For GeSnN2 (I-42d), the pressure was sought at which the volume per atom equalled 13.941 Å³ to within 0.100 Å³. The volume per atom was calculated with PBE using CP2K 2026.2. Runs were possible only at the following settings: 0, 4, 8 and 16 GPa.

A first calculation was carried out at 0 GPa and gave 15.024 Å³. The current value was too high, and because pressure lowers the volume per atom, the search turned to the side this implied. At 4 GPa the result was 14.427 Å³.

From a linear estimate based on the last two runs, the target was expected at about 7.3 GPa. The next run, at 8 GPa, gave 13.926 Å³. This value satisfied the tolerance set for the target, and the search finished after three runs in total.